I search for the pressure that brings the lattice parameter c of FeNi2Ir (Pmm2) to 7.1522 Å ± 0.0070 Å, calculating with PBE in VASP. The settings I can compute are limited to 0, 3, 6 and 12 GPa.

My first run is at 0 GPa. It gives 7.2835 Å. So far the result is too high. Because pressure usually shortens the lattice parameters, the next run used 3 GPa. It gives 7.2478 Å.

A straight line through the last two runs reaches the target at about 11.0 GPa. The nearest available setting is 12 GPa, which gives 7.1500 Å. That is within the tolerance, so the search ends here.